Selecting from films with (010) faces by ionisation energy

We calculate the ionisation energy of 15 films with (010) faces one after another, with r2SCAN in VASP 6.6.1, until one lands within 0.10 eV of 2.64 eV.

From earlier calculations, the candidates have the following band gaps:

| candidate | crystal structure | film | band gap (eV) |
|---|---|---|---|
| ThTi2O6(010) | C2/m | 5.7 Å | 3.36 |
| Sc3In2N5(010) | Immm | 9.1 Å | 1.67 |
| MgZn2O3(010) | Imm2 | 14.5 Å | 2.10 |
| Al2BAs3(010) | Imm2 | 22.8 Å | 0.89 |
| Al3As2P(010) | Imm2 | 17.9 Å | 1.34 |
| B3SbAs2(010) | Imm2 | 20.9 Å | 0.16 |
| GaIn3Sb2As2(010) | Cm | 8.8 Å | 1.06 |
| Zn5Te4Se(010) | Cm | 8.5 Å | 2.31 |
| AlGaIn2P4(010) | Cm | 10.1 Å | 1.40 |
| YCN(010) | C2/m | 5.6 Å | 0.45 |
| LiHC2O2(010) | P-1 | 9.4 Å | 3.43 |
| YSc2AlInN5(010) | Imm2 | 4.6 Å | 1.57 |
| Ag2SO4(010) | Fddd | 8.5 Å | 1.73 |
| Sr3As4(010) | Fdd2 | 13.3 Å | 0.87 |
| YNbO4(010) | Imm2 | 6.6 Å | 4.65 |

Earlier results on films with (010) faces guide the selection. Where the band gap is larger, the ionisation energy is mostly higher as well.

We start with YNbO4(010). Its ionisation energy comes out as 6.96 eV. The value is too high. Next comes YCN(010), with a smaller band gap of 0.45 eV, and it gives 2.58 eV. This crystal is the one the search looks for, and the search ends after two runs.